Calculations with r2SCAN in the unnamed plane-wave code were run one candidate at a time to find which of 10 point defects in crystals that contain oxygen had a change in volume per atom of 13.524 %, within 0.400 %. Earlier calculations had given the distance to the site's neighbours for every candidate. The values were as follows.

```
candidate	crystal structure	defect	mean distance to neighbours (Å)
SrRuTeO6	P312	N-doped, cell of 27 atoms	1.9347
ThSeO	P4/nmm	As-doped, cell of 24 atoms	3.2604
Ga4GeO8	C2/m	12.5% S	2.2916
GeO2	P3_121	Ni-doped, cell of 27 atoms	1.7879
Cs2O	Pnnm	Cl-doped, cell of 24 atoms	3.3228
Ba3SiO5	I4/mcm	Ge-doped, cell of 72 atoms	1.7558
Ti2O3	R-3c	Mn-doped, cell of 40 atoms	2.1284
MgO2	Pa-3	Lu-doped, cell of 48 atoms	2.1992
TaNbV2O10	Pm	5% N	1.6677
Ga3InCu4O8	P2/m	Hg-doped, cell of 32 atoms	2.1584
```

The choice of the next candidate followed earlier results for point defects in crystals that contain oxygen, in which a larger distance to the site's neighbours was mostly accompanied by a larger change in volume per atom. First, As-doped ThSeO was calculated, giving a change in volume per atom of 0.444 %. With the result too low, we chose Cl-doped Cs2O, whose distance to the site's neighbours of 3.3228 Å was larger. Its calculation gave 13.459 %. This crystal met the requirement, and no further candidates were checked.